Which of the crystals of space group R32 that contain nitrogen has the wanted lattice parameter a

Among 11 crystals of space group R32 that contain nitrogen, one with a lattice parameter a of 4.9685 Å, within 0.0090 Å, is wanted. Calculations with PBEsol in the unnamed plane-wave code treat one candidate at a time.

We know the mean atomic mass of all candidates beforehand. It is given in the table.

```
candidate	mean atomic mass (u)
TaW2N3	98
TaNb2N3	68
Ta2VN3	76
TaMo2N3	69
NbCrWN3	62
Ta2NbN3	83
TaV2N3	54
VMo2N3	47
CrAlWN3	51
VW2N3	77
CrWMoN3	62
```

Among crystals of space group R32 that contain nitrogen, a higher mean atomic mass has mostly gone with a larger lattice parameter a in earlier results. The search uses this to choose among the candidates.

The search starts with VMo2N3. The result is 4.8628 Å. Since the value is too low, the next candidate should have a higher mean atomic mass. For NbCrWN3 (62 u), the result is 4.9187 Å. A straight line through the last two results puts the target at a mean atomic mass of about 75 u. Among the remaining candidates, Ta2VN3 comes nearest with 76 u, and it gives 4.9682 Å. This lies within the tolerance. This crystal is the one that was sought.